Which of 12 crystals of four elements has a formation energy of -2.6495 eV/atom, within 0.0700 eV/atom? We calculate the formation energy with PBE+D3 in SIESTA 5.4.2, one candidate at a time.

The table lists the volume per atom for each candidate. These values come from earlier calculations.

| candidate | volume per atom (Å³) |
|---|---|
| AlGa2InP4 (P3m1) | 22.1 |
| Si2SnS2O4 (P1) | 17.5 |
| RbNaH2O2 (Pm) | 16.1 |
| AlInP6O18 (P1) | 12.4 |
| Ga3InAsP3 (Amm2) | 22.9 |
| Cs5Rb6NaO12 (Pmm2) | 23.7 |
| CsRb3Na2O6 (Pmm2) | 20.6 |
| CsRb6Na5O12 (Pmm2) | 19.1 |
| AlGa4As4N (I-4m2) | 20.8 |
| Ga4TeSeS2 (P3m1) | 25.1 |
| MgZnSi2O6 (R3) | 9.1 |
| In8Te3Se3S2 (Pm) | 32.2 |

Among crystals of four elements, earlier results link volume per atom and formation energy: those with a larger volume per atom mostly have a higher formation energy. This helps us pick.

First candidate: AlGa4As4N. Result: -0.2934 eV/atom.

This is too high. So the next crystal should have a smaller volume per atom. We take AlInP6O18, with volume per atom 12.4 Å³. It gives -2.1526 eV/atom.

From a straight line through the two most recent points, a volume per atom of about 10.2 Å³ is expected to meet the target. Among those left, MgZnSi2O6 (9.1 Å³) is nearest, and its result is -2.6123 eV/atom.

So this is the crystal we were looking for.